# Finding the biaxial strain in the (001) plane that gives MgPb2TeO6 (Fm-3m) the wanted maximum zone-centre phonon frequency without LO shift

Using VASP 6.6.1 with PBE, I looked for the biaxial strain in the (001) plane at which the maximum zone-centre phonon frequency without LO shift of MgPb2TeO6 (Fm-3m) came to 734.3 cm⁻¹, allowing a deviation of 0.7 cm⁻¹. I was limited to runs at -0.5, 0, +0.5 and +1 %, so no intermediate settings were tried.

Starting at 0 %, I got 728.5 cm⁻¹. Too low, and one point was not enough to know the direction. A second run at +0.5 % gave 724.5 cm⁻¹. A straight line through the last two runs reached the target at about -0.72 %. The nearest available setting was -0.5 %, which gave 734.5 cm⁻¹. Since that was close enough to 734.3 cm⁻¹, no further runs were needed.

Below is the full list of runs, in the same order as they were made.

<table>
<tr><th>strain (%)</th><th>max. phonon at Γ, no LO shift (cm⁻¹)</th></tr>
<tr><td>0</td><td>728.5</td></tr>
<tr><td>0.5</td><td>724.5</td></tr>
<tr><td>-0.5</td><td>734.5</td></tr>
</table>